Target: a density of 9.630 g/cm³ for Bi2SeO2 (I4/mmm), within 0.200 g/cm³. The setting varied is share of Bi replaced by Y, and each run uses HSE06 in the unnamed code. Calculations are restricted to 0, 25, 50, 75 and 100 %, with no values in between.

A first run at 100 % yields 5.462 g/cm³.
Because the opening run sat at an extreme of the range and fell short, the search can move in one direction only. 50 % is next and yields 7.604 g/cm³.
Drawing a straight line through the last two results gives about 3 %, so the next run is at 0 %, the nearest setting. It gives 9.552 g/cm³.
This is within the tolerance, so the search ends.

All runs described above are listed below in the order in which they were carried out.

```
share replaced (%)  density (g/cm³)
100                           5.462
50                            7.604
0                             9.552
```